VASP 6.6.1 calculations with PBEsol guide the search. The target is a lattice parameter a of 4.461 Å for HfN (rock salt), within 0.001 Å. We vary the pressure. Only a fixed set of settings is available: 0, 1.5, 3 and 6 GPa.

The search starts at 0 GPa, with a result of 4.490 Å. Here pressure usually shortens the lattice parameters. Our result is too high, so 1.5 GPa is the sensible next step. It yields 4.483 Å. Fit a straight line to the last two points. It predicts the target at about 6.2 GPa. At 6 GPa, the nearest setting, we obtain 4.461 Å. This meets the target of 4.461 Å. The search ends.

Each run from the steps above has one row in the table. The rows follow the order of the runs.

```
pressure (GPa)  a (Å)
0               4.490
1.5             4.483
6               4.461
```